# Which pressure brings BaTiO3 (Amm2) to the wanted volume per atom?

Our target is a volume per atom of 11.939 Å³ for BaTiO3 (Amm2), within 0.040 Å³. We vary the pressure and calculate each setting with PBEsol in VASP. We restrict the search to 0, 2.5, 5 and 10 GPa, since the setup allows runs at these settings only.

We begin with a run at 2.5 GPa, which gives 12.450 Å³. The last run leaves the value too high. It is known that pressure lowers the volume per atom. Accordingly, the next run takes 5 GPa, giving 12.251 Å³. By a linear estimate, the target lies at about 8.9 GPa. The run at 10 GPa, the nearest available setting, gives 11.922 Å³. That meets the tolerance, and the search for 11.939 Å³ ends here.

All runs so far appear in the following table in the order in which they were made.

```
pressure (GPa)  volume per atom (Å³)
2.5                           12.450
5                             12.251
10                            11.922
```